Finding the biaxial strain in the (001) plane that gives KMgF3 (cubic perovskite) a chosen band gap

Goal: a band gap of 6.976 eV for KMgF3 (cubic perovskite), within 0.010 eV, by choosing the biaxial strain in the (001) plane. Method: WC, run in Quantum ESPRESSO. Runs are available only at 0, +0.8, +1.6 and +2.4 %.

The first run, at 0 %, gives 7.143 eV. The search starts at the edge of the range of settings. That first value is already too high. So every remaining candidate lies on one side. Next comes +0.8 %. The result is 7.058 eV. A straight line through the last two runs reaches the target at about +1.57 %. The nearest available setting is +1.6 %. It gives 6.973 eV. This falls within the tolerance. No further runs are needed.